At what share of Ba replaced by Sr does the density of Ba5Ta2Nb2O15 (P-3m1) reach 6.61 g/cm³, within 0.04 g/cm³? We answer this with PBEsol calculations in the unnamed plane-wave code. The settings open to us are limited to 0, 40, 60, 80 and 100 %.

A first calculation at 40 % yields 6.93 g/cm³. That is too high, and one run does not show which way to go, so we tried 80 % next, which gives 6.60 g/cm³. Close enough to 6.61 g/cm³, so the search is complete. An interpolation puts exactly 6.61 g/cm³ at about 78.8 %.